## Finding the biaxial strain in the (0001) plane that gives V3Al3N8 (R-3m) the wanted volume per atom

This search concerns V3Al3N8 (R-3m). We want the biaxial strain in the (0001) plane at which its volume per atom is 9.322 Å³, within 0.030 Å³. All runs use PBE in VASP. Pick the setting from this list: -4.5, -3, -1.5 and 0 %. Other values cannot be run.

At 0 %, the first run gives 9.826 Å³. The current value is too high. Because stretching a crystal usually gives it more volume, the next setting is −3 %. This run gives 9.480 Å³.

From the last two runs, a straight line points to about −4.4 %. We use −4.5 %, the nearest available setting. The result is 9.316 Å³. That meets the target of 9.322 Å³. No more runs are needed.